Setting the number of layers to get the target minimum direct gap for ZnCd3Se4 (I-42m)

I wanted to find the number of layers at which ZnCd3Se4 (I-42m) has a minimum direct gap of 1.70 eV (tolerance 0.06 eV), so I ran GPAW with HSE06@PBE at several settings. Before these calculations I had relaxed the crystal structures with PBE+D3(BJ). Runs are possible only at 1, 2, 3 and 5 layers.

My first run, at 2 layers, gave 2.20 eV. That is too high, and from one run I couldn't tell which way to go, so I tried 5 layers next. It gave 1.66 eV. This meets the target of 1.70 eV within the tolerance, and I ended the search after two runs.